The question here is which biaxial strain in the (001) plane brings the in-plane stress of ZrHfSi2O8 (I-4m2) to 6.188 GPa, with a tolerance of 1.000 GPa. The runs were done with LDA in the unnamed plane-wave code. Keep in mind that runs can be done only at -3, -1.5, +1.5 and +3 %.

The first run, at -3 %, gives -14.512 GPa. So far the result is too low, and more stretching needs more tensile stress. That points to -1.5 % as the next setting. It gives -6.847 GPa. A straight line through the last two runs reaches the target at about +1.1 %. The nearest available setting is +1.5 %, which gives 5.910 GPa. That is close enough to the target of 6.188 GPa, and the search stops.